This problem asks for the biaxial strain in the (100) plane that brings the strain normal to the plane of WMoN2 (Pmc2_1) to -1.5 %, within 0.2 %. Each run is an r2SCAN calculation in the unnamed plane-wave code. Calculations can be carried out only at the following settings: -3, -1.5, +1.5 and +3 %.

A first run is made at +1.5 %. It gives -0.8 %. The result so far is too high, and since a crystal that is stretched in a plane usually gets thinner across it, the setting +3 % is the appropriate next step. It gives -1.6 %. The target is thus met within the tolerance, and the search concludes after two runs. By interpolation between the runs, a value of exactly -1.5 % corresponds to about +2.81 %.